Here I determine the thickness of a film with (010) faces at which NiCu2Ag (P2_1/m) reaches a surface energy of 1.562 J/m², within 0.006 J/m², by calculation with PBEsol in VASP. For the calculations, I am limited to 4, 5.3, 6.6 and 7.9 Å.

I start at 4 Å, which gives 1.687 J/m². Starting from the extreme setting gave a value that is too high, so I move inward to 5.3 Å. The result is 1.633 J/m². That moved toward the target but fell short. I continue to 7.9 Å and get 1.559 J/m². I am now within the tolerance of the target and stop after three runs.

For reference, here are all the runs described above, in the order they were carried out.

| thickness (Å) | surface energy (J/m²) |
|---|---|
| 4 | 1.687 |
| 5.3 | 1.633 |
| 7.9 | 1.559 |